Here is the question. At which biaxial strain in the (010) plane does the density of BaGdSi4 (Immm) reach 5.088 g/cm³, within 0.010 g/cm³? We answer it with PBEsol calculations in VASP. Nothing between the listed points is computed. The available settings are -1, 0, +1 and +2 %.

Start with 0 %. The value comes out at 5.178 g/cm³. The value came out too high. What we know is that stretching a crystal usually lowers its density. So +2 % is the sensible next step. It gives 5.058 g/cm³. Now the target is caught between 0 % and +2 %. We run at +1 %. The result is 5.115 g/cm³. Look at +1 % and +2 %, which sit next to each other. The target 5.088 g/cm³ falls between their results. But neither one is close enough. Of the two, +1 % comes closest, at 5.115 g/cm³. Drawing a line between them, we would hit the target near +1.5 %.